Screening films that contain sodium for a specified ionisation energy

The question was which of 10 films that contain sodium has an ionisation energy of 8.602 eV, within 0.200 eV. The ionisation energy was calculated with SCAN in VASP 6.6.1, for one candidate at a time. Before these calculations, the structures were relaxed with r2SCAN.

From earlier calculations, the following values of band gap are available for the candidates:

\begin{tabular}{lrrr}
\hline
candidate & crystal structure & film & band gap (eV) \\
\hline
NaHO(010) & P2\_1/m & 8.4 Å & 3.229 \\
NaBeAs(11-20) & P6\_3/mmc & 7.6 Å & 2.029 \\
NaLaTe2(10-10) & R-3m & 7.9 Å & 1.903 \\
Na2PtC2(11-20) & P-3m1 & 9.1 Å & 0.258 \\
NaSbO2(001) & C2/c & 8.7 Å & 2.156 \\
NaLaO2(11-20) & R-3m & 7.2 Å & 2.893 \\
NaIO4(001) & I4\_1/a & 5.9 Å & 2.945 \\
Na3Sb(0001) & P6\_3/mmc & 19.1 Å & 0.941 \\
NaAgCl2(001) & – & 11 Å, Na at the surface & 2.260 \\
NaReO4(001) & I4\_1/a & 8.7 Å & 3.863 \\
\hline
\end{tabular}

Earlier results for films that contain sodium show that those with a larger band gap mostly have a higher ionisation energy, and this was used to guide the choice of candidates.

1. The first calculation was done for NaSbO2(001) and gave an ionisation energy of 4.798 eV.
2. Too low, so the search moved to a larger band gap, choosing NaReO4(001) at 3.863 eV. It gave 8.454 eV.

This agrees with the target of 8.602 eV within the tolerance, and the search was concluded with this crystal. In total, two runs were made.